This record asks which of 13 crystals that contain hafnium has a density of 11.4 g/cm³, to within 0.3 g/cm³. The density is calculated for one candidate at a time with MACE-MPA-0 in MACE. The candidates and their previously known mean atomic mass are listed here.

```
candidate      structure  mean atomic mass (u)
HfTiPb2O6           I4mm                    74
ZrHf3WMoN6            R3                    83
HfNbSe4            P-4m2                    98
HfSi2GeO8             P1                    36
HfTeS              F-43m                   113
Hf4Al3C6        P6_3/mmc                    67
ZrHfSi2O8           C222                    38
Sr2Hf3PbO9        P4/mmm                    71
HfTi2CN2          I4/mmm                    52
CaHf2Pb2          P4/nmm                   162
HfTa           CsCl type                   180
HfTiV2O8            C222                    38
Hf2Ti4SiGeO16       I222                    38
```

For crystals that contain hafnium, earlier results link a higher mean atomic mass to a higher density in most cases, so candidates were chosen with this in mind. The search begins with HfTiV2O8, whose density comes out at 5.2 g/cm³. With the result too low, the next choice is CaHf2Pb2, which has a higher mean atomic mass (162 u). The calculation gives 9.5 g/cm³. Too low. Moving to a higher mean atomic mass, the search takes HfTa, at 180 u, which returns 14.7 g/cm³. The search was closed at this point. Its rule, together with the values found so far, narrows the mean atomic mass of the crystal sought to between 162 u and 180 u. None of the candidates still untried lies within that range, and the closest result remains CaHf2Pb2's, at 9.5 g/cm³.